# Selecting from crystals that contain silicon by volume per atom

We look among 11 crystals that contain silicon for one with a volume per atom of 23.0 Å³, within 0.4 Å³. The candidates are calculated one after the other with PET-MAD-S 1.6, using UPET. The candidates, with their known mean atomic mass, are listed in the following table.

```
candidate           mean atomic mass (u)
Si4GeC3 (Cm)                       27.63
ZrHf3Si4 (Pmmm)                    92.38
NbWSi4 (P2_1/m)                    64.85
TiNiSi (Pnma)                      44.88
SiGe4Pb3 (P-43m)                  117.53
NbW2Si6 (C2/m)                     69.90
Si3C (R-3)                         24.07
Ge2SiN4 (spinel)                   32.77
V2SiP2S2 (P-6m2)                   36.58
HfSi2 (Cmcm)                       78.22
Ta4Nb4SiCN4 (C222)                 85.11
```

The choice is guided by earlier results for crystals that contain silicon, in which those with a higher mean atomic mass mostly have a larger volume per atom as well.

Starting with NbWSi4, we obtain a volume per atom of 13.9 Å³. As the result lies below the target, the next choice is SiGe4Pb3, with a higher mean atomic mass of 117.53 u. It gives 29.2 Å³. From the last two results, a straight line suggests a mean atomic mass of about 96.18 u. The remaining candidate closest to this is ZrHf3Si4 (92.38 u), giving 17.8 Å³. At this point the search stops. To fit, a crystal would need a mean atomic mass somewhere between 92.38 u and 117.53 u, as the rule behind the search and the values obtained so far suggest. None of the untried candidates has a mean atomic mass in that interval. The nearest value was 17.8 Å³, for ZrHf3Si4.